The aim is to find the biaxial strain in the (010) plane at which SiGeSn2O8 (P1) has a strain normal to the plane of -1.239 %, within 0.100 %. Each run is a PET-MAD-S 1.6 calculation in UPET 0.3.1. Runs can only be done at -1.6, -0.8, +0.8 and +1.6 %.

A first run at -1.6 % gives 1.601 %.

The current result is too high, and a crystal that is stretched in a plane usually gets thinner across it. The search therefore continues with +0.8 %, which gives -0.568 %.

By a linear estimate from the last two runs, the target lies at about +1.54 %. The next run uses the nearest setting, +1.6 %, and gives -1.169 %.

This is within the tolerance. The search is complete.

Below is a summary of all the runs, kept in the order in which they were done.

| strain (%) | normal strain (%) |
|---|---|
| -1.6 | 1.601 |
| 0.8 | -0.568 |
| 1.6 | -1.169 |